Among 9 crystals that contain vanadium, one is sought whose elastic constant C11 equals 335.43 GPa within 10.00 GPa. Each candidate is calculated in turn with PET-OMat-S in UPET.

From earlier calculations, the formation energy is known for every candidate. The values are shown below.

```
candidate,formation energy (eV/atom)
Ti4VC5 (R-3m),-0.799
ZrVN2 (P3m1),-1.357
VPt8 (I4/mmm),-0.285
V3Ga2Ni3N2 (P-4m2),-0.430
VMoB4 (P-6m2),-0.522
VAu7 (Fm-3m),0.056
Ti2VSiC4 (P3m1),-0.080
Y3V3Tl2C2 (P-4m2),-0.100
VIrSi (half-Heusler),-0.603
```

Among crystals that contain vanadium, a higher formation energy has mostly gone with a lower elastic constant C11 in earlier results, and the search makes use of this.

The search begins with VMoB4, and the calculation gives 559.16 GPa. This is too high, so the next candidate should have a higher formation energy: VAu7, with 0.056 eV/atom. It gives 144.44 GPa. A straight line through the last two results places the target at a formation energy of about -0.210 eV/atom. Of the remaining candidates, VPt8 comes nearest, with -0.285 eV/atom, and it gives 340.37 GPa. This crystal meets the target of 335.43 GPa within the tolerance, and the search ends after three runs.